On the strain along [010] under uniaxial stress at which CoNi2Cu (P2/m) attains a prescribed density

The question is at which strain along [010] under uniaxial stress the density of CoNi2Cu (P2/m) reaches 9.405 g/cm³, to within 0.007 g/cm³. Calculations with VASP at the PBEsol level are used to answer it. Calculations are, however, available only at -2.4, -1.6, -0.8 and 0 %, so the answer must be drawn from these settings alone.

The first run, at 0 %, gives 9.385 g/cm³. -0.8 % is the setting taken next. The reasoning is straightforward: the value is at present too low, and stretching a crystal usually lowers its density. At -0.8 % the calculation gives 9.418 g/cm³. The available settings do not permit the target to be met. The results for -0.8 % and 0 %, which are neighbours, lie on either side of 9.405 g/cm³, yet each misses it by more than the tolerance. -0.8 % gives the closest value, 9.418 g/cm³. A straight line between the two results crosses the target at around -0.48 %.